The task is to find which of 10 crystals that contain silicon has a density of states near the Fermi level of 0.19 states/eV per atom, to within 0.01 states/eV per atom. We work through the candidates one by one. The calculations use PBE+D3(BJ) in CP2K 2026.2. The structures used here come from an earlier relaxation with PBE. The following table lists the mean atomic mass of the candidates, which is already known.

```json
[
  {"candidate": "Si3Sn2", "structure": "Imm2", "mean atomic mass (u)": 64.33},
  {"candidate": "BaSi2", "structure": "P6/mmm", "mean atomic mass (u)": 64.50},
  {"candidate": "ZnSiSbAs", "structure": "R3m", "mean atomic mass (u)": 72.54},
  {"candidate": "SrAl2Si2", "structure": "P-3m1", "mean atomic mass (u)": 39.55},
  {"candidate": "Si2Ge5C3", "structure": "R3m", "mean atomic mass (u)": 45.54},
  {"candidate": "Si3C", "structure": "P3m1", "mean atomic mass (u)": 24.07},
  {"candidate": "BaSi2", "structure": "I4/mmm", "mean atomic mass (u)": 64.50},
  {"candidate": "Si2GeC", "structure": "P3m1", "mean atomic mass (u)": 35.20},
  {"candidate": "Si3GeC2", "structure": "I-4m2", "mean atomic mass (u)": 30.15},
  {"candidate": "BaSi2", "structure": "CdI2 type", "mean atomic mass (u)": 64.50}
]
```

For crystals that contain silicon, earlier results show that the mean atomic mass and the density of states near the Fermi level mostly rise together. So a higher mean atomic mass points to a higher density of states near the Fermi level. I chose candidates with this in mind.

Our first candidate is BaSi2 (P6/mmm), with a calculated density of states near the Fermi level of 0.58 states/eV per atom. Since the result is too high, we look for a lower mean atomic mass. Si3C has 24.07 u. Its result is 0.20 states/eV per atom. This is within the tolerance. So this crystal is the one, found after two runs.